**Searching among crystals that contain magnesium for a given maximum zone-centre phonon frequency without LO shift**

Calculations with PET-OMat-S, carried out in UPET for one candidate after another, are used to find which of 10 crystals that contain magnesium has a maximum zone-centre phonon frequency without LO shift of 374.87 cm⁻¹ within 4.00 cm⁻¹.

Earlier calculations give the bulk modulus of each candidate, as listed in the following table.

| candidate | structure | bulk modulus (GPa) |
|---|---|---|
| Li2MgMnPd4 | R-3m | 92 |
| Mg2InCuS4 | I-42m | 60 |
| Mg2Zn5CdSe8 | R3m | 51 |
| MgMnTe2 | P-3m1 | 47 |
| Mg3Cu3SeS5 | P3m1 | 62 |
| Mg3Fe3As4 | P-43m | 60 |
| Mg2SiSnN4 | I-4 | 141 |
| BaMg2Al2 | Cm | 32 |
| MgZn5Te3Se3 | P3m1 | 45 |
| MgCuS2 | P-4m2 | 65 |

Previous results for crystals that contain magnesium indicate that a higher bulk modulus mostly comes with a higher maximum zone-centre phonon frequency without LO shift. Candidates are chosen with this in mind.

The search starts with Mg2Zn5CdSe8. Its maximum zone-centre phonon frequency without LO shift is 311.59 cm⁻¹.

With the last value too low, MgCuS2 is taken next, as its bulk modulus (65 GPa) is higher. The calculation yields 335.91 cm⁻¹.

Drawing a straight line through the last two points, one expects the target at a bulk modulus of roughly 87 GPa. The nearest remaining crystal is Li2MgMnPd4, with 92 GPa, which yields 374.14 cm⁻¹.

That matches the target of 374.87 cm⁻¹ within the tolerance, so this is the crystal that was looked for.